Among 9 crystals of space group Fmm2 that contain sulfur, we seek one whose lattice parameter b equals 7.85 Å within 0.08 Å, evaluating the candidates one after another with r2SCAN in GPAW 26.7.0.

For each candidate, the mean atomic mass is already available, as shown in the following table.

| candidate | mean atomic mass (u) |
|---|---|
| Cs4Ge3S3 | 84.6 |
| FeCu2SnS4 | 53.7 |
| ZnAu2GeSe2S2 | 94.3 |
| K2HgSnTe2S2 | 89.6 |
| Cu2HgSnSe2S2 | 83.6 |
| ZnAg2GeSe2S2 | 72.0 |
| ZnCu2GeSe2S2 | 60.9 |
| Ag2HgSnTe2S2 | 106.8 |
| Ag3SBr | 87.1 |

Among crystals of space group Fmm2 that contain sulfur, a higher mean atomic mass has mostly gone with a larger lattice parameter b in earlier results, which helped direct the search.

The first candidate is Ag2HgSnTe2S2, whose lattice parameter b comes out as 8.90 Å.

With the result too high, the search moves to K2HgSnTe2S2, whose mean atomic mass of 89.6 u is lower, and obtains 9.09 Å.

With K2HgSnTe2S2, the result moves away from the target despite the rule of thumb, so the mean atomic mass is not the only factor. The search goes on. Since the result lies above the target, we turn to a crystal with a lower mean atomic mass, namely ZnAg2GeSe2S2 (72.0 u), which yields 7.86 Å.

The search thus ends with this crystal as the one that was sought.